**Selection among crystals of space group R-3c by minimum direct gap**

To find a crystal with a minimum direct gap of 3.21 eV (tolerance 0.10 eV) among 14 crystals of space group R-3c, we calculated candidates individually with r2SCAN in VASP. For the geometries, we relied on an earlier relaxation with PBE.

Each candidate's mean atomic mass, known in advance, appears in the table below.

| candidate | mean atomic mass (u) |
|---|---|
| ScInO3 | 41.55 |
| AlBO3 | 17.16 |
| Ga2O3 | 37.49 |
| YAlO3 | 32.78 |
| LaGaO3 | 51.33 |
| GaInO3 | 46.51 |
| GaBiO3 | 65.34 |
| CdCO3 | 34.48 |
| AlBiO3 | 56.79 |
| YCrO3 | 37.78 |
| LuScS3 | 63.22 |
| InBO3 | 34.73 |
| LuYO3 | 62.37 |
| GaBO3 | 25.71 |

Among crystals of space group R-3c, a higher mean atomic mass has mostly gone with a smaller minimum direct gap in earlier results. The search was guided by this relation.

Starting with LuScS3, we obtain a minimum direct gap of 1.97 eV. The result falls short of the target. Moving to a lower mean atomic mass, we calculated LaGaO3 (51.33 u) and obtained 4.20 eV. Following the linear estimate of about 56.61 u for the mean atomic mass, the next candidate was AlBiO3 (56.79 u), which yields 3.11 eV. Since its value matches the target of 3.21 eV within the tolerance, this crystal is the one that was looked for.